At what biaxial strain in the (001) plane does the density of TiC (rock salt) reach 5.09 g/cm³, to within 0.01 g/cm³? This is answered with a series of PBEsol calculations in the unnamed plane-wave code. The workflow supports runs at the following settings only: -1.6, -0.8, 0, +0.8 and +1.6 %.

The search begins with a run at 0 %. The result is 5.03 g/cm³. Because stretching a crystal usually lowers its density and the current value is too low, the workflow selects -1.6 % as the next setting. It returns 5.15 g/cm³.

The last two runs, joined by a straight line, point to about -0.80 %. Running at the nearest available setting, -0.8 %, gives 5.09 g/cm³. The result is close enough to 5.09 g/cm³, and the search stops here after three runs.

The following table records each of the runs in turn, from first to last.

| strain (%) | density (g/cm³) |
|---|---|
| 0 | 5.03 |
| -1.6 | 5.15 |
| -0.8 | 5.09 |